**Which value of the thickness of a film with (110) faces gives CdTe (zinc blende) the wanted band gap**

This section finds the thickness of a film with (110) faces that gives CdTe (zinc blende) a band gap of 2.692 eV, within 0.030 eV. All runs used HSE06@PBE as implemented in GPAW 26.7.0. Structural relaxation had been done with PBEsol before these calculations. Only 4.6, 6.9, 9.2 and 11.4 Å are available as settings for the runs.

Starting at 11.4 Å, we obtain 2.042 eV. The result of the first run was too low. That run used a setting at the end of the range, so only one side was left to search. With 9.2 Å, the value was 2.170 eV. The value moved toward the target but did not reach it. The next run, at 6.9 Å, gives 2.238 eV. The target was not yet reached, so we went on to 4.6 Å. It gives 2.700 eV. This lies within the tolerance, which ends the search after four runs.